# Pressure as a control on the lattice parameter c of GaSb (P4/mmm)

Using PBEsol in VASP 6.6.1, we searched for the pressure giving a lattice parameter c of 4.405 Å for GaSb (P4/mmm), to within 0.010 Å. The search was limited to the settings for which runs were possible, namely 0, 1.5, 3 and 6 GPa.

The search began at 0 GPa, with a result of 4.433 Å. The result so far was too high. It is known that pressure usually shortens the lattice parameters, so 3 GPa was chosen next and gave 4.306 Å.

The results at 0 GPa and 3 GPa bracketed the target. A run at 1.5 GPa, between the two, gave 4.385 Å. The target of 4.405 Å fell between the results of two adjacent settings, 0 GPa and 1.5 GPa. Neither was within the tolerance, so the search found no setting. The closest result, 4.385 Å, came from 1.5 GPa. A linear estimate placed the target near 0.9 GPa.